We have 11 crystals of space group Pmc2_1 and want the one whose transverse speed of sound is 2.624 km/s, give or take 0.070 km/s. Each candidate is calculated separately with PET-OMat-S in UPET.

The mean atomic mass is already known for every candidate, as listed below.

| candidate | mean atomic mass (u) |
|---|---|
| PtIrSi2 | 110.87 |
| VPt2Si3 | 87.56 |
| AlGaSbN | 58.12 |
| Fe2TeC | 62.83 |
| ZrNbSi2 | 60.08 |
| ZrPtGe2 | 107.89 |
| Ta2SiGe | 115.65 |
| NiRuSi2 | 53.98 |
| B2PN | 16.65 |
| CoIrSi2 | 76.83 |
| VMoGe4 | 72.90 |

What helps in picking candidates is that, for crystals of space group Pmc2_1, earlier results mostly pair a higher mean atomic mass with a lower transverse speed of sound. I started with B2PN, which gives 8.168 km/s. That is too high, so the next candidate should have a higher mean atomic mass: PtIrSi2, with 110.87 u. It gives 2.611 km/s. So this crystal is the one, found after two runs.